Finding the biaxial strain in the (010) plane that gives AlAg (Pmmn) a chosen density

We want the density of AlAg (Pmmn) at 6.433 g/cm³, within 0.010 g/cm³. Calculations with RPBE in VASP tell us which biaxial strain in the (010) plane achieves this. We treat the settings as a discrete list: -1.2, 0, +1.2 and +2.4 %. A run at any value outside this list is not possible.

Our first setting is 0 %. It gives 6.457 g/cm³. So far the result is too high. We know that stretching a crystal usually lowers its density. This points us to +2.4 %, and the run there gives 6.368 g/cm³. If we draw a straight line through the last two results, it hits the target near +0.6 %. At +1.2 %, the nearest setting, we obtain 6.403 g/cm³. No available setting meets the tolerance. The target of 6.433 g/cm³ falls between 0 % and +1.2 %, of which 0 % comes closer with 6.457 g/cm³. Interpolating linearly between them, we expect the target at roughly +0.5 %.